In this example we ask which of 13 crystals of three elements has a band gap of 4.6 eV, within 0.2 eV. The band gap is calculated for one candidate at a time, using TASK in GPAW. These calculations start from crystal structures that had been relaxed with r2SCAN.

We already know the mean atomic mass of all candidates. It is listed below.

```
candidate     structure  mean atomic mass (u)
NaBiSe2            R-3m                    97
ScTlSe2            R-3m                   102
Mg4SeO3           Pm-3m                    28
Mg2TeSe            P3m1                    64
ScInN2            P-4m2                    47
ZnSiN2           Pna2_1                    30
Ge2Sb2S5             Cm                    61
Sr2HgN2          I4/mmm                    81
AlInAs2            P3m1                    73
Zn4SeS3            Pmm2                    55
ZrSiC2             P3m1                    36
ZrTeO      half-Heusler                    78
SrAl2Bi2       P6_3/mmc                   112
```

Within crystals of three elements, earlier results show that the band gap is mostly smaller when the mean atomic mass is higher. This observation guides the choice that follows.

Our starting candidate is NaBiSe2, whose band gap is found to be 2.2 eV. The result falls short of the target. Following the rule of thumb, we move to a lower mean atomic mass and calculate Zn4SeS3, whose mean atomic mass is 55 u. The result is 3.4 eV. We are below the target, so we look for a lower mean atomic mass. The choice falls on ZrSiC2, with 36 u, which gives 1.4 eV. The value for ZrSiC2 lies further from the target than before, so the mean atomic mass cannot be the only consideration. We nevertheless continue with the search. We are below the target, so we look for a lower mean atomic mass. The choice falls on Mg4SeO3, with 28 u, which gives 5.8 eV. From a straight line through the last two results we estimate a mean atomic mass of about 30 u. The best match among the remaining crystals is ZnSiN2 (30 u), for which we find 4.6 eV. We have found a suitable crystal: ZnSiN2, with 4.6 eV. This took five runs altogether.